# Finding the biaxial strain in the (001) plane that gives ZrO2 (Pca2_1) a chosen in-plane stress

At which biaxial strain in the (001) plane does the in-plane stress of ZrO2 (Pca2_1) reach -2.192 GPa, within 0.400 GPa? Calculations with PBE in SIESTA 5.4.2 answer this. The available settings are -1, -0.5, +0.5 and +1 %, and no others can be run.

The first run, at -1 %, gives -4.062 GPa.

The current result is too low, and more stretching needs more tensile stress. The search therefore continues with -0.5 %, which gives -1.965 GPa.

This is within the tolerance. The search is complete.